Target: a maximum zone-centre phonon frequency without LO shift of 469 cm⁻¹, within 9 cm⁻¹. Candidates: 12 crystals with the cubic perovskite structure. Each is calculated in turn with MACE-MPA-0 in MACE 0.3.16.

The following table gives each candidate with its mean atomic mass, known beforehand.

| candidate | mean atomic mass (u) |
|---|---|
| NaSbO3 | 39 |
| NbPbO3 | 70 |
| CaTiO3 | 27 |
| MgTiO3 | 24 |
| TiSnO3 | 43 |
| SrHfSe3 | 101 |
| SrTiO3 | 37 |
| YBO3 | 30 |
| HfPbO3 | 87 |
| BaTiO3 | 47 |
| TaPbO3 | 87 |
| NaMnF3 | 27 |

Earlier results cover crystals with the cubic perovskite structure. Within this group, the maximum zone-centre phonon frequency without LO shift is mostly lower when the mean atomic mass is higher. This trend guides the next choice.

The first candidate is MgTiO3. Its maximum zone-centre phonon frequency without LO shift comes out as 615 cm⁻¹. The value lies above the target. So the next candidate should have a higher mean atomic mass. BaTiO3 is chosen, at 47 u. Its result is 444 cm⁻¹. The last two results define a straight line. It reaches the target near a mean atomic mass of 44 u. TiSnO3 is the nearest candidate left, at 43 u. It gives 464 cm⁻¹. Its value meets the target of 469 cm⁻¹ within the tolerance. The search stops with this crystal.